Here the task is to find, among 15 crystals of three elements, a crystal with a longitudinal speed of sound of 5.93 km/s, within 0.20 km/s. The longitudinal speed of sound is calculated in VASP with PBE, candidate by candidate.

For each candidate the volume per atom is already known from earlier work of this kind and appears in the table that follows.

```json
[
  {"candidate": "Al3Ni2Rh (P-3m1)", "volume per atom (Å³)": 12.69},
  {"candidate": "Li2TlPb (Heusler)", "volume per atom (Å³)": 22.01},
  {"candidate": "ZnCdTe2 (Pmc2_1)", "volume per atom (Å³)": 32.76},
  {"candidate": "Mg8Si3Ge (Pm-3m)", "volume per atom (Å³)": 21.56},
  {"candidate": "NaCuAs (P6_3/mmc)", "volume per atom (Å³)": 21.00},
  {"candidate": "LiMg2Pt (Heusler)", "volume per atom (Å³)": 16.57},
  {"candidate": "ZnHg2Se3 (C2)", "volume per atom (Å³)": 27.25},
  {"candidate": "ZrGeO4 (P4/nbm)", "volume per atom (Å³)": 10.60},
  {"candidate": "Pb2SeS (R-3m)", "volume per atom (Å³)": 28.54},
  {"candidate": "Si3Ge2Sn (Imm2)", "volume per atom (Å³)": 24.01},
  {"candidate": "TaNi2Si (P4mm)", "volume per atom (Å³)": 12.89},
  {"candidate": "LiAlC (P6_3/mmc)", "volume per atom (Å³)": 12.09},
  {"candidate": "Cs2TaCl6 (Fm-3m)", "volume per atom (Å³)": 33.26},
  {"candidate": "Sc3AlGe (Pm-3m)", "volume per atom (Å³)": 25.31},
  {"candidate": "NiRuSi2 (P4/mmm)", "volume per atom (Å³)": 12.02}
]
```

Earlier results for crystals of three elements show that those with a larger volume per atom mostly have a lower longitudinal speed of sound. This relation guides the choice among the candidates.

Si3Ge2Sn is taken first, with a result of 5.64 km/s. To raise the value, a crystal with a smaller volume per atom is needed. Li2TlPb, with 22.01 Å³, gives 2.36 km/s. The result for Li2TlPb moved away from the target, against the rule of thumb, so the volume per atom is not all that counts. The search goes on. To raise the value, a crystal with a smaller volume per atom is needed. NiRuSi2, with 12.02 Å³, gives 6.45 km/s. A straight line through the last two results puts the target at a volume per atom of about 13.29 Å³. Among the crystals left, TaNi2Si comes nearest, with 12.89 Å³, and it gives 4.87 km/s. Since the value is too low, LiAlC is chosen next for its smaller volume per atom of 12.09 Å³. It yields 8.06 km/s. To bring the value down, a crystal with a larger volume per atom is needed. Al3Ni2Rh, with 12.69 Å³, gives 6.00 km/s. This crystal is therefore the one sought, and the search ends.